Tuning the effective hole mass of Li2TiGeO5 (P4/nmm) by pressure

The aim is to find the pressure at which Li2TiGeO5 (P4/nmm) has an effective hole mass of 1.32 mₑ, within 0.01 mₑ. Method: LDA in GPAW. Structures had been relaxed with PBEsol before these calculations. Runs are possible only at the following settings: 0, 5, 10 and 15 GPa.

The first run, at 0 GPa, gives 1.47 mₑ. Starting at the extreme setting left a value that is too high. Every remaining setting lies on one side. The next run uses 5 GPa and gives 1.40 mₑ. By a straight line through the last two points, the target lies at about 10.7 GPa. 10 GPa is the nearest setting and gives 1.35 mₑ. A linear estimate from the last two runs puts the target near 13.0 GPa. The closest setting, 15 GPa, gives 1.32 mₑ. This is within the tolerance of the target, so the search ends.